A target minimum direct gap among crystals of space group I-42d

We want to find, among 8 crystals of space group I-42d, a crystal whose minimum direct gap is 1.112 eV, allowing 0.070 eV. The minimum direct gap is calculated for one candidate after another with AM05 in VASP. From earlier calculations we already know the formation energy of every candidate. They are collected here.

```
candidate  formation energy (eV/atom)
GaCuS2                        -0.5551
GaAgTe2                       -0.2506
LiAlTe2                       -0.6529
LiAlSe2                       -1.0389
KGaTe2                        -0.6401
CaSiAs2                       -0.5532
MgSiAs2                       -0.2792
CdSiAs2                       -0.1078
```

In earlier results for crystals of space group I-42d, the formation energy and the minimum direct gap mostly move in opposite directions: a higher formation energy tends to come with a smaller minimum direct gap. This informs which candidate we take.

For CaSiAs2, the first candidate, the minimum direct gap is 1.237 eV.

The result exceeds the target. Next comes MgSiAs2, with a higher formation energy of -0.2792 eV/atom, and it gives 1.141 eV.

With this crystal the target of 1.112 eV is met, and the search ends after two runs.